This search runs through 12 yttrium vacancies one by one. It stops at a defect formation energy of 13.97 eV, within 0.40 eV. All calculations use PBEsol in VASP 6.6.1.

The outward shift of the neighbours of every candidate is known from earlier calculations. It is listed below.

```
candidate	crystal structure	defect	mean outward shift of neighbours (Å)
Y2GaN3	P3m1	Y vacancy (site 1 of 4), cell of 35 atoms	0.427
Y2TeO6	R-3	Y vacancy, cell of 35 atoms	0.269
YRu3B2	P6/mmm	Y vacancy, cell of 35 atoms	-0.012
Y2ScAlO6	R-3	Y vacancy, cell of 39 atoms	0.223
YSi2	P6/mmm	Y vacancy, cell of 23 atoms	-0.039
Y2O3	Ia-3	Y vacancy (site 1 of 2), cell of 39 atoms	0.241
NaYS2	R-3m	Y vacancy, cell of 27 atoms	0.087
YScAl2N4	P2/m	Y vacancy, cell of 31 atoms	0.040
YAl2GaN4	P-42m	Y vacancy, cell of 31 atoms	0.003
Y2ScInN4	R3m	Y vacancy (site 1 of 2), cell of 31 atoms	0.157
YNiBi	I-4m2	Y vacancy, +2% biaxial strain in the (001) plane, cell of 23 atoms	0.019
La2LuY3O9	P3m1	Y vacancy (site 3 of 3), cell of 44 atoms	0.265
```

Among yttrium vacancies, a larger outward shift of the neighbours mostly goes with a higher defect formation energy. Earlier results show this. The choice of candidate follows it.

The search starts with the Y vacancy in Y2ScInN4. The result is 8.81 eV.

That is too low. The next candidate has a larger outward shift of the neighbours: the Y vacancy in Y2TeO6, at 0.269 Å. It gives 13.78 eV.

The result matches 13.97 eV. This crystal is the answer.